Aim: the biaxial strain in the (001) plane that brings the volume per atom of Mg3Zn2CdO6 (Cm) to 12.442 Å³, within 0.020 Å³. Method: PBEsol+D3 in SIESTA 5.4.2. The protocol allows runs at -1.2, 0, +1.2 and +2.4 % and at no other settings.

At 0 %, the first calculation yields 12.515 Å³. The result so far is too high. Since stretching a crystal usually gives it more volume, I move to −1.2 %, which gives 12.399 Å³. Result of the search: no setting qualifies. The target of 12.442 Å³ sits between the values from −1.2 % and 0 %, two neighbouring settings, and both miss the tolerance. The best I have is −1.2 %, at 12.399 Å³. A straight line through both results crosses 12.442 Å³ at about −0.8 %.